# A target band gap: choosing among crystals that contain tellurium

To find which of 9 crystals that contain tellurium has a band gap of 2.0 eV, within 0.1 eV, we run r2SCAN calculations in the unnamed code on one candidate at a time. Each candidate's mean nearest-neighbour distance is known from earlier calculations and is shown below.

```
candidate           mean nearest-neighbour distance (Å)
HgCdTe2 (P3m1)                                     2.84
Zn4CdTe4Se (Imm2)                                  2.59
MgGa2Te2Se2 (C2)                                   2.51
ZnCd3Te2Se2 (Cmm2)                                 2.61
BaSrTe4O12 (Amm2)                                  2.00
PtTe2 (CdI2 type)                                  2.71
GeTe (rock salt)                                   2.99
Ge4TeS3 (R-3m)                                     2.75
LuTe2 (P4/nmm)                                     3.11
```

Among crystals that contain tellurium, a larger mean nearest-neighbour distance mostly goes with a smaller band gap, according to earlier results. This helps us choose.

The first candidate is LuTe2, with a band gap of 0.0 eV. The result is below the target, so we move to a smaller mean nearest-neighbour distance. The crystal MgGa2Te2Se2, at 2.51 Å, gives 2.0 eV. So this is the crystal we wanted, found after two runs.